The minimum direct gap across crystals with the rock-salt structure and the choice of a candidate

The task is to identify, among 8 crystals with the rock-salt structure, a crystal whose minimum direct gap equals 3.6 eV within 0.1 eV. Calculations are performed with HSE03 in VASP 6.6.1 for one candidate at a time. All calculations start from crystal structures that had been relaxed beforehand with r2SCAN.

The candidates are listed below together with their mean atomic mass, which is known beforehand.

| candidate | mean atomic mass (u) |
|---|---|
| CdO | 64.20 |
| PbTe | 167.40 |
| AgBr | 93.89 |
| NaBr | 51.45 |
| SrS | 59.84 |
| LiBr | 43.42 |
| ZnO | 40.69 |
| YbTe | 150.32 |

For crystals with the rock-salt structure, earlier results indicate that a higher mean atomic mass mostly comes with a smaller minimum direct gap, so the next candidate is picked accordingly.

As the first candidate we take YbTe. Its minimum direct gap comes out at 3.0 eV.

Because the last result is too low, we move to AgBr, whose mean atomic mass of 93.89 u is lower. The calculation yields 3.6 eV.

The crystal therefore matches the target within the tolerance and is the one the search was looking for.